Calculations at the PW91 level with SIESTA were used to find the strain along [0001] under uniaxial stress for which the density of states near the Fermi level of GaInCuO4 (R3m) equals 0.23 states/eV per atom to within 0.01 states/eV per atom. All calculations were performed on geometries previously relaxed with PBEsol. The available settings are restricted to -2, -1, 0, +1 and +2 %.

A value of 0.31 states/eV per atom resulted from the initial run at 0 %.

The value was too high. To establish the direction of the change, a further run was carried out at +1 %, which gave 0.34 states/eV per atom.

From a straight line through the two most recent points, the target is expected at about -2.7 %. The run at -2 %, the nearest available setting, yielded 0.23 states/eV per atom.

The target of 0.23 states/eV per atom is thus met within the tolerance, and the search was concluded after three runs.